Identifying a crystal with the target density among crystals of two elements

Candidates from 10 crystals of two elements are calculated one by one with PBE in VASP until one has a density of 5.9 g/cm³ within 0.3 g/cm³. The mean atomic mass of each candidate is already known:

\begin{tabular}{lrr}
\hline
candidate & structure & mean atomic mass (u) \\
\hline
LaMg2 & Cmcm & 62.5 \\
VMo & Cmmm & 73.4 \\
TiSi2 & fluorite & 34.7 \\
CoPd & C2/m & 82.7 \\
ZrTi & CsCl type & 69.5 \\
GaIn7 & Cmmm & 109.2 \\
TaAg & Cmmm & 144.4 \\
CdCu & CsCl type & 88.0 \\
V3Pt & Pm-3n & 87.0 \\
TlSe & zinc blende & 141.7 \\
\hline
\end{tabular}

The choice uses the trend found earlier for crystals of two elements: a higher mean atomic mass mostly comes with a higher density.

First, CoPd is calculated, giving 10.3 g/cm³. Since the result is too high, we turn to a lower mean atomic mass and take TiSi2 (34.7 u). It gives 3.3 g/cm³. A straight line through the last two points gives a mean atomic mass of about 52.5 u. We take LaMg2, whose mean atomic mass of 62.5 u is nearest among those left, and obtain 3.7 g/cm³. The value falls short of the target, so VMo, with a higher mean atomic mass of 73.4 u, comes next and gives 8.3 g/cm³. A straight line through the last two results puts the target at a mean atomic mass of about 67.7 u. Of those left, ZrTi (69.5 u) comes nearest and gives 5.8 g/cm³. This is the crystal sought, and the search ends.